Screening crystals that contain strontium by Young's modulus

Among 11 crystals that contain strontium, we look for one with a Young's modulus of 215.4 GPa ± 7.0 GPa. Candidates are calculated one by one with SevenNet-l3i5 in SevenNet.

From earlier calculations, the candidates have the following formation energies:

| candidate | structure | formation energy (eV/atom) |
|---|---|---|
| BaSrZr2O6 | P4/mmm | -3.212 |
| Sr2TiPbO6 | P4mm | -2.375 |
| Sr2HfMoN4 | C2/m | -0.962 |
| Sr2RuBiO6 | C2/m | -1.814 |
| Sr2TaAlO6 | P4/mcc | -3.029 |
| BaSrCuP2 | Cmc2_1 | -0.802 |
| Sr4NbBiO8 | C2/m | -2.436 |
| Sr6SiGeO2 | P4/mmm | -1.358 |
| SrZnPt | Ima2 | -0.592 |
| Sr2CaMgC4O12 | Pm | -2.201 |
| SrSc2HfGe2 | I4mm | -0.465 |

Among crystals that contain strontium, a higher formation energy has mostly gone with a lower Young's modulus in earlier results, and the search uses this.

Sr2HfMoN4 is calculated first and gives 199.0 GPa.

To raise the value, the next choice has a lower formation energy: Sr6SiGeO2, with -1.358 eV/atom, giving 58.2 GPa.

The result for Sr6SiGeO2 moved away from the target, against the rule of thumb, so the formation energy is not all that counts. The search continues. Since the value falls short of the target, we pick BaSrZr2O6, with a lower formation energy of -3.212 eV/atom. Its result is 216.5 GPa.

This is the crystal the search was looking for. It took three runs.